## Finding the pressure that gives NiCu7Ag2Pt2 (Pmmm) a chosen lattice parameter b

The question here is at which pressure the lattice parameter b of NiCu7Ag2Pt2 (Pmmm) reaches 3.793 Å, to within 0.004 Å. We answer it with PBEsol calculations in CP2K. Runs were not possible at arbitrary settings. We could use 0, 4, 8, 12 and 16 GPa and no others.

A first run at 0 GPa returns 3.815 Å. The result so far is too high. Since pressure usually shortens the lattice parameters, the next setting should lie on the side that corrects this, so we ran 4 GPa, which gave 3.790 Å.

This meets the target within the tolerance, and the search stops here. All together, two runs were made. If we interpolate between the runs, the setting for exactly 3.793 Å comes out at about 3.52 GPa.